A target longitudinal speed of sound among crystals that contain sulfur

Here we search among 11 crystals that contain sulfur for one with a longitudinal speed of sound of 4.59 km/s, within 0.06 km/s. Each candidate is calculated in turn with PET-OMat-S in UPET. The mean atomic mass of each candidate is already known and is listed below.

\begin{tabular}{lr}
\hline
candidate & mean atomic mass (u) \\
\hline
Pb2SeS (P4/mmm) & 131 \\
Mg3TeSeS (P3m1) & 52 \\
TaPb2BiS6 (C2/m) & 100 \\
Zn4HgS5 (R3m) & 62 \\
CdZnS2 (P-4m2) & 60 \\
MgSnS2 (Pmmm) & 52 \\
TaCu3SeS3 (R3m) & 68 \\
Zn4CdS5 (R3m) & 53 \\
SnPb2S3 (P-3m1) & 105 \\
Cd12Te2SeS9 (P31m) & 82 \\
K3SF (Pm-3m) & 34 \\
\hline
\end{tabular}

For crystals that contain sulfur, earlier results suggest that the longitudinal speed of sound is mostly lower where the mean atomic mass is higher. We let this guide the search.

MgSnS2 goes first, with a longitudinal speed of sound of 5.06 km/s.

The value is too high. TaCu3SeS3 has a higher mean atomic mass, namely 68 u, so it comes next, giving 3.62 km/s.

A linear estimate from the last two results places the target near a mean atomic mass of 57 u. The closest remaining candidate is CdZnS2, at 60 u, which gives 4.62 km/s.

Its value matches the target of 4.59 km/s within the tolerance, so this is the crystal the search was meant to find.